Using VASP 6.6.1 with PBEsol, the minimum direct gap is calculated for one candidate at a time, to find which of 13 crystals that contain aluminium has a value of 0.64 eV, within 0.10 eV.

The following table shows the mean nearest-neighbour distance of the candidates, which is known from earlier calculations.

\begin{tabular}{lr}
\hline
candidate & mean nearest-neighbour distance (Å) \\
\hline
Al8AsP7 (R3) & 2.342 \\
Al3AsPN (Imm2) & 2.182 \\
AlAs (zinc blende) & 2.460 \\
GaAlN2 (Pna2\_1) & 1.904 \\
Mg2AlTlCl8 (Cmmm) & 2.386 \\
Al5As4P (R3m) & 2.430 \\
LiAlC (half-Heusler) & 2.118 \\
AlIn2SbP2 (P3m1) & 2.507 \\
AlPO4 (Pnma) & 1.583 \\
AlGaCdS4 (I-4) & 2.303 \\
Sc3AlB2N6 (Cm) & 1.699 \\
Cs2AlCuCl6 (Fm-3m) & 2.607 \\
Al2Ga4SbP5 (Cm) & 2.374 \\
\hline
\end{tabular}

Earlier results for crystals that contain aluminium show that those with a larger mean nearest-neighbour distance mostly have a lower value of the minimum direct gap. This was used to guide the choice of candidates. The first candidate is Al8AsP7, and its minimum direct gap comes out as 0.90 eV. The result lies above the target, so Mg2AlTlCl8 is tried next, as its mean nearest-neighbour distance is larger (2.386 Å). It gives 3.72 eV. With Mg2AlTlCl8, the value moved away from the target instead of closer, which shows that the mean nearest-neighbour distance does not decide everything. The search therefore continues. Since the result is above the target, a crystal with a larger mean nearest-neighbour distance is chosen next. This is Cs2AlCuCl6, whose mean nearest-neighbour distance is 2.607 Å, and it gives 0.64 eV. This is within the tolerance of the target, so this crystal is the one that was looked for.